In this part we want to find the thickness of a film with (110) faces at which the surface energy of Nb5CN4 (I4/m) reaches 1.064 J/m², within 0.020 J/m². To answer this we ran calculations with SevenNet-0 in SevenNet 0.13.0. Our choice was restricted to the settings we could actually run, which were 4.9, 9.9, 14.8 and 19.7 Å.

The first run, at 4.9 Å, gives 1.352 J/m².
The value from the first run, at the extreme setting, was too high. With only one direction left to go, we moved on to 9.9 Å. This run gave 1.127 J/m².
We moved in the right direction, just not far enough. Going on to 14.8 Å gives 1.057 J/m².
That is within the tolerance, so the search stops here.